Searching crystals of two elements for a target maximum zone-centre phonon frequency without LO shift

We look for a crystal with a maximum zone-centre phonon frequency without LO shift of 1249.4 cm⁻¹, allowing 30.0 cm⁻¹, among 11 crystals of two elements. One candidate at a time is calculated with PBEsol in the unnamed code.

The following table collects the mean nearest-neighbour distance of the candidates from earlier calculations.

```
candidate   structure  mean nearest-neighbour distance (Å)
HfO2             Pnma                                 2.14
MoB4             Immm                                 1.86
RhIr3           P-6m2                                 2.69
SnO2             Pbca                                 2.05
Si3Ge2           R-3m                                 2.38
TaAg5            C2/m                                 2.79
NiRu           P4/mmm                                 2.56
CrPt3      Cu3Au type                                 2.73
Ta2Cl            C2/m                                 2.58
TaW7             Cmmm                                 2.73
CO2            P6_222                                 1.39
```

Earlier data on crystals of two elements show a tendency that helps here. Those with a larger mean nearest-neighbour distance mostly have a lower maximum zone-centre phonon frequency without LO shift, and the next candidate is chosen accordingly.

For HfO2, the first candidate, the calculated maximum zone-centre phonon frequency without LO shift is 690.0 cm⁻¹. The value is too low. A smaller mean nearest-neighbour distance should help, so CO2 (1.39 Å) is next. Its result is 1241.3 cm⁻¹. This crystal is the one that was looked for, so the search ends here.